## Adjusting the pressure to reach a target Fermi velocity in NbMoN2 (R-3m)

We look for the pressure at which NbMoN2 (R-3m) has a Fermi velocity of 5.50 ×10⁵ m/s. A result within 0.01 ×10⁵ m/s of this counts as a match. All runs use r2SCAN+rVV10 in VASP 6.6.1. These calculations did not relax the structures themselves. The structures had already been relaxed with r2SCAN. We cannot choose any setting we like here. The only ones we can run are 0, 3, 6, 9 and 12 GPa.

We begin at 3 GPa. This first run gives 5.30 ×10⁵ m/s. The result is lower than we want, but one run cannot tell us the direction to take. We therefore make a second run at 0 GPa, which gives 5.24 ×10⁵ m/s. A straight line through the last two runs reaches the target at about 13.0 GPa. The nearest setting available is 12 GPa, and it gives 5.50 ×10⁵ m/s. This is within the tolerance, so we stop. In total the search needed three runs.